### Finding the pressure that gives LiScS2 (R-3m) the wanted mean nearest-neighbour distance

Using optB88-vdW in SIESTA, I search for the pressure at which the mean nearest-neighbour distance of LiScS2 (R-3m) equals 2.53 Å, within 0.01 Å. The settings at which I am able to carry out runs are 0, 2, 4 and 8 GPa.

At 0 GPa the calculation gives 2.61 Å. My result is too high at this point. Since pressure usually brings the atoms closer together, the next setting should be 4 GPa. It gives 2.56 Å.

If I draw a straight line through the last two results, it meets the target near 6.4 GPa. I run the closest available setting, 8 GPa, and obtain 2.52 Å. That is close enough to the target of 2.53 Å, and I stop after three runs.